Searching crystals that contain oxygen for a given Young's modulus

Which of the 10 crystals that contain oxygen has a Young's modulus of 222.97 GPa, give or take 7.00 GPa? I checked one candidate at a time with SevenNet-0 calculations in SevenNet 0.13.0. Here is the formation energy for each candidate, taken from earlier calculations:

| candidate | structure | formation energy (eV/atom) |
|---|---|---|
| Hf2TiO6 | Immm | -3.28 |
| Zn2In2O5 | P6_3/mmc | -1.48 |
| Sr4Bi2O | I4/mmm | -1.49 |
| CaZn5O6 | R3 | -1.69 |
| La4SeSO4 | P2/m | -3.17 |
| TiTaNb2O8 | Pm | -2.67 |
| CaTi2SnO6 | Fm-3m | -2.67 |
| Ga6BiPO14 | R3m | -1.67 |
| Cd5S4O | I-4m2 | -0.69 |
| Mg4ZnO5 | R-3m | -2.45 |

The guide here was a trend from earlier results for crystals that contain oxygen, in which a higher formation energy mostly comes with a lower Young's modulus.

Mg4ZnO5 came first and gave 203.61 GPa. That is too low, so the next candidate needed a lower formation energy: TiTaNb2O8, with -2.67 eV/atom. It gave 178.32 GPa. With TiTaNb2O8, the value went the wrong way despite the rule of thumb. The formation energy evidently isn't the whole story. Since the result was too low, I moved to a crystal with a lower formation energy, La4SeSO4 (-3.17 eV/atom), and got 108.67 GPa. The result for La4SeSO4 moved away from the target, against the rule of thumb, so the formation energy is clearly not all that counts. Since the result was too low, I moved to a crystal with a lower formation energy, Hf2TiO6 (-3.28 eV/atom), and got 221.96 GPa. That puts it within the tolerance, so I stopped the search with this crystal.